Which of 9 crystals with the wurtzite structure has a volume per atom of 10.9 Å³, within 0.7 Å³? The volume per atom is calculated with TASK in GPAW 26.7.0, one candidate at a time.

The mean atomic mass of each candidate is already known:

<table>
<tr><th>candidate</th><th>mean atomic mass (u)</th></tr>
<tr><td>CdS</td><td>72</td></tr>
<tr><td>ZnS</td><td>49</td></tr>
<tr><td>GaAs</td><td>72</td></tr>
<tr><td>ZnO</td><td>41</td></tr>
<tr><td>AlN</td><td>20</td></tr>
<tr><td>InAs</td><td>95</td></tr>
<tr><td>GaN</td><td>42</td></tr>
<tr><td>GaP</td><td>50</td></tr>
<tr><td>SiC</td><td>20</td></tr>
</table>

Earlier results for crystals with the wurtzite structure show that those with a higher mean atomic mass mostly have a larger volume per atom. This guides the choice of candidates.

ZnS comes first and gives 21.2 Å³. Above the target. Next is SiC, whose mean atomic mass is lower at 20 u, with a result of 10.7 Å³. That is the crystal sought. Search complete after two runs.